Finding the thickness of a film with (0001) faces that gives In2O3 (R-3c) a chosen band gap

Which thickness of a film with (0001) faces gives In2O3 (R-3c) a band gap of 1.268 eV? A deviation of up to 0.020 eV is accepted. The band gap is calculated with PBEsol in VASP 6.6.1. Runs are possible only at 7.3, 9.7, 12.1 and 14.6 Å.

At 9.7 Å, the result is 1.412 eV. This is too high. With a single run the direction is unknown, so we test 7.3 Å and get 1.603 eV. The value moved away from the target. The next run is at 14.6 Å, on the other side. It gives 1.203 eV. Of the runs at 9.7 Å and 14.6 Å, one is above the target and one below. The next run, at 12.1 Å, between the two, gives 1.261 eV. At 12.1 Å we have 1.261 eV, close enough to 1.268 eV. The search ends after four runs.